Among 16 crystals that contain gallium, one with a band gap of 0.85 eV ± 0.10 eV is sought. Each candidate is calculated in turn, using PBE in VASP 6.6.1.

The table below lists the formation energy of every candidate, taken from earlier calculations.

```
candidate    structure  formation energy (eV/atom)
Al6Ga2P7N           Cm                     -0.5666
Al5GaN6           P31m                     -1.2530
Li4Mg8Ga3Ag      Pm-3m                     -0.2064
Sc4GaN5           R-3m                     -1.5156
MgZnGa4O8        F-43m                     -1.9539
BaGa2B2         I4/mmm                      0.2756
Al5GaN6            R32                     -1.1020
Al2GaIn3O9       P-3m1                     -1.5860
Sc6Ga2InN9       P-31m                     -1.2030
LiMg6GaO8       P4/mmm                     -2.5091
Ga2AsP          Pmn2_1                     -0.3668
GaCu7             P2/m                     -0.0241
Ga4In2AsN5          Cm                     -0.1024
GaBC             P-6m2                      0.2418
Nb2GaAsS4        P-3m1                     -0.7479
Y2AlGa2N5         I4mm                     -0.7754
```

Guide for the choice: in earlier results on crystals that contain gallium, those with a higher formation energy mostly had a smaller band gap.

1. Al5GaN6 (P31m) is calculated first: 3.62 eV.
2. Above target. BaGa2B2, whose formation energy is higher at 0.2756 eV/atom, gives 0.00 eV.
3. By a linear estimate from the last two results, the target lies at about -0.0833 eV/atom in formation energy. Next is Ga4In2AsN5 (-0.1024 eV/atom): 0.00 eV.
4. That is too low. Next comes a crystal with a lower formation energy: Nb2GaAsS4, at -0.7479 eV/atom. It gives 0.00 eV.
5. The value is too low. Sc6Ga2InN9, with a lower formation energy of -1.2030 eV/atom, comes next and gives 0.93 eV.

This crystal matches the target of 0.85 eV. The search ends after five runs.